Using PBE in VASP, I vary the strain along [100] under uniaxial stress until the mean nearest-neighbour distance of Fe3Mo3Ge2 (Pmmm) is 2.5895 Å to within 0.0010 Å. My runs have to be done at one of -4.5, -3, -1.5 and 0 %.

At 0 % the result is 2.6175 Å.

The current value is too high, and stretching a crystal usually moves its atoms apart. That points me to -1.5 %, which came out at 2.6079 Å.

The last two runs, joined by a straight line, point to about -4.4 %. The closest I can take is -4.5 %, which gives 2.5888 Å.

Good enough: the result is within tolerance, and I made three runs in total.